The aim here is to find the pressure that gives GaInAsP (Pmm2) a minimum direct gap of 0.333 eV within 0.008 eV. All calculations were done with PBEsol in Quantum ESPRESSO. Only 0, 0.5, 1 and 2 GPa can be used as settings.

A first run at 2 GPa results in 0.410 eV.
First run: an extreme setting, and the value is too high. There is nothing further out in that direction, so the search moves the other way. 0.5 GPa gives 0.296 eV.
A straight line through the last two runs reaches the target at about 0.99 GPa. The nearest available setting is 1 GPa, which gives 0.336 eV.
This falls within the tolerance, which ends the search after three runs.